Biaxial strain in the (110) plane needed for a chosen in-plane stress in Ba2SnO4 (I4/mmm)

I want the biaxial strain in the (110) plane at which the in-plane stress of Ba2SnO4 (I4/mmm) reaches −3.3 GPa, within 0.7 GPa. I calculate it with rigid-ion Morse in LAMMPS. I can only run the calculation at -3, -1.5, +1.5 and +3 %.

Starting point +3 %. Result: 5.5 GPa.

Current result: too high. Because more stretching needs more tensile stress, the next setting is −1.5 %. It gives −3.5 GPa.

That meets the target of −3.3 GPa, and I end the search.

By interpolation, I estimate −3.3 GPa at about −1.40 %.